# Searching films with (11-20) faces for a target ionisation energy

Which of 9 films with (11-20) faces has an ionisation energy of 6.2 eV, within 0.1 eV? The ionisation energy is calculated for one candidate at a time. The calculations use r2SCAN+D3(BJ)-ATM in the unnamed plane-wave code. A separate method was used for the structures. They were relaxed with PBE first.

We start from known values. Earlier calculations give the band gap of all candidates, listed here.

| candidate | crystal structure | film | band gap (eV) |
|---|---|---|---|
| Zn2Hg3Te3Se2(11-20) | R3m | 8.9 Å | 1.2 |
| Al2Ga3AsP4(11-20) | R3m | 7.9 Å | 1.6 |
| Ge3Sn(11-20) | R3m | 6.4 Å, H-capped | 1.2 |
| MgZn3Se2S2(11-20) | P3m1 | 6.0 Å | 2.9 |
| Ga5As4P(11-20) | R3m | 4.0 Å | 1.9 |
| ZnHg2SeS2(11-20) | P3m1 | 4.2 Å | 1.8 |
| AlIn4Sb3N2(11-20) | R3m | 8.3 Å | 0.2 |
| AlInAs2(11-20) | R3m | 6.3 Å | 0.7 |
| CsKPtBr3Cl3(11-20) | R3m | 3.7 Å | 2.3 |

Earlier results for films with (11-20) faces show a trend. Those with a larger band gap mostly have a higher ionisation energy. This guides the choice.

The first calculation is for Ga5As4P(11-20). It gives an ionisation energy of 5.5 eV. The result is below the target. A crystal with a larger band gap is needed. MgZn3Se2S2(11-20) has a band gap of 2.9 eV, and it gives 6.2 eV. This is the crystal we were looking for.